The aim is to find, among 9 crystals of three elements, a crystal whose minimum direct gap is 1.16 eV within 0.05 eV. We calculate one candidate after another, using TPSS in VASP. We took the crystal structures as relaxed beforehand with r2SCAN.

The mean atomic mass needs no new calculation. The values for all candidates are these:

| candidate | structure | mean atomic mass (u) |
|---|---|---|
| HfTiO4 | R-3m | 48.39 |
| Hf3SnS8 | P2 | 75.89 |
| GePb2O6 | C222 | 64.78 |
| GeC2O6 | C222 | 21.41 |
| ZnSn3S4 | P3m1 | 68.72 |
| TiSnO4 | I4_1md | 38.43 |
| HfSnO4 | P4/mmm | 60.20 |
| GeSn3O8 | Immm | 46.40 |
| SrZrO2 | R3m | 52.71 |

Among crystals of three elements, a higher mean atomic mass has mostly gone together with a smaller minimum direct gap in earlier results. This helps us decide which candidate to try.

1. Starting with HfSnO4, we get 1.07 eV.
2. Too low, so we move to a lower mean atomic mass and try SrZrO2 (52.71 u). Its result is 0.71 eV.
3. With SrZrO2, the result went away from the target, contrary to the rule of thumb. Clearly the mean atomic mass is not the whole story, but we continue. To bring the result up, we choose GeSn3O8, whose mean atomic mass is lower at 46.40 u. The calculation gives 1.18 eV.

So this is the crystal in question, and no further candidates need to be checked.